Target: a formation energy of -1.9899 eV/atom, within 0.0900 eV/atom. Candidates: 8 crystals that contain chromium. Method: PBEsol in Quantum ESPRESSO 7.5, one candidate per run.

For all candidates the mean atomic mass is available in advance:

| candidate | structure | mean atomic mass (u) |
|---|---|---|
| TaNbCr2O8 | Imm2 | 42.15 |
| Nb2Cr3WN6 | Cmmm | 50.81 |
| ZnCrFeCo | F-43m | 58.04 |
| CrO2 | Pbcn | 28.00 |
| CrHg6 | Fm-3m | 179.36 |
| LiCrPO4 | I-4 | 21.99 |
| Ta3NbCr2C6 | Pmm2 | 67.65 |
| TiCrCO | Cm | 31.97 |

For crystals that contain chromium, earlier results indicate that a higher mean atomic mass mostly goes with a higher formation energy. The next candidate is chosen on this basis.

First run: Ta3NbCr2C6, with a formation energy of -0.3665 eV/atom. Too high. Moving to a lower mean atomic mass, the next run is LiCrPO4 (mean atomic mass 21.99 u), with a result of -2.0481 eV/atom. The result matches the target, which identifies this crystal as the one sought and ends the search.